Among 11 crystals of three elements, we seek one whose refractive index at 589 nm with excitons equals 1.35 within 0.03, evaluating the candidates one after another with HSE06+BSE in VASP. The crystal structures used here had been relaxed beforehand with a different method, HSE06.

The energy of the first bright exciton of each candidate is known from earlier calculations and is listed in the following table.

<table>
<tr><th>candidate</th><th>first bright exciton (eV)</th></tr>
<tr><td>BaMoO4 (I4_1/a)</td><td>3.98</td></tr>
<tr><td>MgCN2 (I-42d)</td><td>4.48</td></tr>
<tr><td>BiVO4 (I4_1/amd)</td><td>3.38</td></tr>
<tr><td>K3SbO4 (P-43n)</td><td>3.55</td></tr>
<tr><td>KNbO3 (P4mm)</td><td>3.40</td></tr>
<tr><td>BaTiO3 (R3m)</td><td>3.95</td></tr>
<tr><td>HfTiO4 (I4_1md)</td><td>3.59</td></tr>
<tr><td>LiBF4 (Cmcm)</td><td>8.82</td></tr>
<tr><td>ZrSiO4 (F-43m)</td><td>4.96</td></tr>
<tr><td>YTaO4 (P2/c)</td><td>5.50</td></tr>
<tr><td>LiNbO3 (R3c)</td><td>4.62</td></tr>
</table>

For crystals of three elements, earlier results indicate that the refractive index at 589 nm with excitons is mostly lower where the energy of the first bright exciton is higher, and the search made use of this. The search starts with YTaO4, for which the refractive index at 589 nm with excitons is 2.18. With the result too high, the search moves to LiBF4, whose energy of the first bright exciton of 8.82 eV is higher, and obtains 1.36. That places it within the tolerance, and the search concludes after two runs.